Calculations with PBEsol in the unnamed plane-wave code are used to find the pressure at which In2Co (Fddd) has a mean nearest-neighbour distance of 2.63 Å, to within 0.01 Å. Calculations are available for 0, 2.5, 5, 7.5 and 10 GPa only.

A first run at 7.5 GPa gives 2.60 Å.

So far the value is too low. 2.5 GPa is tried next, since pressure usually brings the atoms closer together. It gives 2.63 Å. This result lies within the tolerance, so no further runs are made.